To find the biaxial strain in the (001) plane at which Ni4SiGeO8 (F-43m) has a volume per atom of 9.815 Å³ (within 0.020 Å³), I did a series of CHGNet 0.3.0 runs with the chgnet package. The calculations can only be run at -4.5, -3, -1.5 and 0 %.

To begin with I did a run at 0 % and got 9.966 Å³. Because stretching a crystal usually gives it more volume, a value that is too high tells you which side of the range to search. I therefore went to -1.5 % and got 9.829 Å³. That falls within the tolerance, so no further runs were needed.